For 10 crystals that contain gallium, the task is to find one whose band gap equals 1.001 eV within 0.090 eV, by calculating the band gap of single candidates in VASP with TPSS. These calculations start from structures relaxed with a different method, PBEsol. The candidates and their previously known mean atomic masses are as follows.

```
candidate          mean atomic mass (u)
GaIn4Sb2P3 (R3m)                   86.5
Ga4In3P7 (R3m)                     60.0
GaInTeSe (Cm)                      97.8
GaInBi2 (R3m)                     150.6
GaInSb2 (R3m)                     107.0
BaSrVGaO6 (F-43m)                  44.2
AlGaIn2O6 (R3)                     42.2
Ga2InN3 (P3m1)                     49.4
GaInAs2 (R3m)                      83.6
Sc2AlGaN4 (P3m1)                   30.3
```

The choice of candidates is guided by earlier results for crystals that contain gallium, in which a higher mean atomic mass mostly goes with a smaller band gap. The search begins with GaInSb2, giving 0.000 eV. To bring the value up, the next pick had a lower mean atomic mass. It was Ga4In3P7, whose mean atomic mass was 60.0 u, and the result was 0.939 eV. The result lies within the tolerance, and the crystal is taken as the one that was looked for.